# Finding a crystal with a given Young's modulus among crystals of space group Cm that contain nitrogen

The aim is to find a crystal among 16 crystals of space group Cm that contain nitrogen whose Young's modulus is 171 GPa, accurate to 9 GPa. Candidates are run one at a time with SevenNet-l3i5 in SevenNet. The formation energy of each candidate is already known from earlier calculations and is listed below.

| candidate | formation energy (eV/atom) |
|---|---|
| ScAlIn2N4 | −0.6921 |
| Sc2AlGaN4 | −1.2384 |
| AlGa3In2N6 | −0.4212 |
| Al2In4Sb3N3 | −0.0010 |
| Ta3Nb4VN8 | −1.0880 |
| Al2In4As3N3 | −0.1094 |
| Ga5Sb2PN2 | 0.0117 |
| Ga5SbAsPN2 | −0.0735 |
| La4B2N3O2 | −1.8529 |
| AlGaIn3P3N2 | −0.2090 |
| ScAlGa2In2N6 | −0.6140 |
| AlGaIn6N8 | −0.1760 |
| Sc2AlInN4 | −1.1252 |
| AlGa5SbN5 | −0.2429 |
| Al3GaIn2As3N3 | −0.2615 |
| AlGa5P5N | −0.3835 |

The choice is guided by earlier results for crystals of space group Cm that contain nitrogen, in which candidates with a higher formation energy mostly have a lower Young's modulus.

The first candidate is AlGa5SbN5, and its Young's modulus comes out as 67 GPa.

This is below the target, so we move to a crystal with a lower formation energy, namely ScAlIn2N4 (−0.6921 eV/atom), which gives 141 GPa.

From a straight line through the last two results, the formation energy we want is about −0.8742 eV/atom. The nearest remaining candidate is Ta3Nb4VN8 (−1.0880 eV/atom), giving 416 GPa.

The results gathered so far, together with the search rule, narrow the formation energy of the wanted crystal to between −1.0880 eV/atom and −0.6921 eV/atom. As there are no untried candidates in that range, the search ends here. The closest we got was ScAlIn2N4's value of 141 GPa.